The task is to find which of 12 crystals of the CsCl type has a linear thermal expansion coefficient at 300 K of 23 ×10⁻⁶/K, within 1 ×10⁻⁶/K. We calculate the linear thermal expansion coefficient at 300 K one candidate at a time with PET-OMAD-S in UPET 0.3.1. Earlier calculations supply the Debye temperature for every candidate. The table collects these values.

| candidate | elastic Debye temperature (K) |
|---|---|
| BeCu | 513.5 |
| BaCd | 150.7 |
| CsCl | 163.0 |
| BePd | 414.9 |
| SrCd | 189.0 |
| ReW | 287.9 |
| ZrZn | 278.2 |
| BeRh | 521.5 |
| InPd | 237.6 |
| LuMg | 213.6 |
| AlNi | 467.8 |
| CaHg | 189.2 |

Among crystals of the CsCl type, those with a higher Debye temperature mostly have a smaller linear thermal expansion coefficient at 300 K, according to earlier results. We use this to choose the next candidate.

The search begins with CsCl. Its linear thermal expansion coefficient at 300 K comes out at 52 ×10⁻⁶/K. Above target. Next comes BeCu, with a higher Debye temperature (513.5 K), and the result is 15 ×10⁻⁶/K. A linear estimate places the target at about 437.7 K in Debye temperature, so we run BePd, whose Debye temperature of 414.9 K is nearest. The result is 12 ×10⁻⁶/K. The value for BePd goes the wrong way despite its Debye temperature. The rule of thumb has limits, and the search carries on. To raise the value, we pick a crystal with a lower Debye temperature, ReW at 287.9 K. It gives 7 ×10⁻⁶/K. Against expectation, ReW shifts the result away from the target. We conclude that Debye temperature alone does not control it and continue. To raise the value, we pick a crystal with a lower Debye temperature, SrCd at 189.0 K. It gives 23 ×10⁻⁶/K. This crystal fits the target of 23 ×10⁻⁶/K, and the search stops here.